Search for a target formation energy among crystals that contain tungsten

A crystal with a formation energy of −0.353 eV/atom within 0.020 eV/atom is sought among 12 crystals that contain tungsten. The calculations, performed one candidate at a time, employ PET-OMat-S+D3(BJ) in UPET 0.3.1.

The mean nearest-neighbour distance of each candidate, known from earlier calculations, is listed below.

| candidate | structure | mean nearest-neighbour distance (Å) |
|---|---|---|
| WSeS | P6_3mc | 2.45 |
| WSeS | P3m1 | 2.47 |
| W4Se3S5 | Cm | 2.44 |
| W3MoTe4Se4 | Pmm2 | 2.60 |
| W3MoTe2S6 | Pm | 2.45 |
| W2SeS3 | Cm | 2.43 |
| WMoSe4 | P-6m2 | 2.53 |
| W4TeSe6S | Cm | 2.52 |
| WMoSe3S | Pmn2_1 | 2.47 |
| WMoTe4 | Cm | 2.72 |
| WSe2 | R3m | 2.54 |
| WMoTe2Se2 | Pmn2_1 | 2.61 |

For crystals that contain tungsten, prior data suggest that the mean nearest-neighbour distance and the formation energy rise together: a larger mean nearest-neighbour distance mostly coincides with a higher formation energy. This relation is used to guide the search.

For the first candidate, W4TeSe6S, the calculation yields −0.534 eV/atom. This result is too low, so a crystal with a larger mean nearest-neighbour distance is chosen next: W3MoTe4Se4, with a mean nearest-neighbour distance of 2.60 Å. It gives −0.340 eV/atom. Its result meets the target of −0.353 eV/atom, so this is the crystal that was looked for.